**The density across crystals that contain oxygen: a search for a set value**

Among 14 crystals that contain oxygen, one with a density of 7.442 g/cm³ to within 0.100 g/cm³ is sought. Candidates are calculated one after another, using AM05 in SIESTA 5.4.2.

The candidates and their known mean atomic mass are listed below.

```
candidate,mean atomic mass (u)
Mg3ZnO4 (Pm-3m),25.3
AgSbO3 (R-3c),55.5
MgZnO2 (P3m1),30.4
Ba2NbAlO6 (Fm-3m),49.1
SrTiO3 (cubic perovskite),36.7
MgZnO2 (R-3m),30.4
AgAu3O2 (R-3m),121.8
NbVZnCdO7 (P1),39.4
ZnO2 (Pa-3),32.5
CaHfO3 (cubic perovskite),53.3
KCaZrTaO6 (F-43m),44.7
Li2BiAsO6 (R3),39.4
AgAsO2 (C2/m),53.7
NbSiO4 (Cmmm),30.8
```

Among crystals that contain oxygen, a higher mean atomic mass has in earlier results mostly gone with a higher density, and the choice is made accordingly.

The first calculation, for KCaZrTaO6, gives 5.609 g/cm³.

Since the value falls short of the target, the search moves to a higher mean atomic mass and takes AgSbO3 (55.5 u). Its result is 7.400 g/cm³.

This meets the target within the tolerance, and the crystal sought is thus identified.